### Tuning of the in-plane stress of TiVO3 (R3c) by biaxial strain in the (10-10) plane

The biaxial strain in the (10-10) plane at which the in-plane stress of TiVO3 (R3c) reaches -6.3 GPa within 0.6 GPa is sought. It is determined by r2SCAN calculations with VASP 6.6.1. Only -2, -1, +1 and +2 % are supported as settings for new runs.

At -1 %, a value of -3.3 GPa is obtained. It is known that more stretching needs more tensile stress. With the current value too high, -2 % was therefore chosen next, and -6.5 GPa was obtained. This result lies within the tolerance of the target value, so no further runs were made. From interpolation between the runs, about -1.94 % would give exactly -6.3 GPa.